This section traces a search for the biaxial strain in the (001) plane at which the Fermi velocity of Rh (fcc) equals 6.354 ×10⁵ m/s, within 0.008 ×10⁵ m/s, based on PBEsol calculations performed in Elk 10.4.9. No settings other than -3, -2, -1 and 0 % were considered in the runs.

At 0 %, the initial run returns 6.224 ×10⁵ m/s. A value that is too low at the very end of the range leaves only one direction open. The search accordingly moves to -1 %, where the result is 6.303 ×10⁵ m/s. A straight line through the last two runs reaches the target at about -1.6 %. The nearest available setting is -2 %, which gives 6.358 ×10⁵ m/s. With the result now inside the tolerance, the search ends. It required three runs in all.

For reference, all of these runs are collected in the following table in the order they were made.

| strain (%) | mean Fermi velocity (×10⁵ m/s) |
|---|---|
| 0 | 6.224 |
| -1 | 6.303 |
| -2 | 6.358 |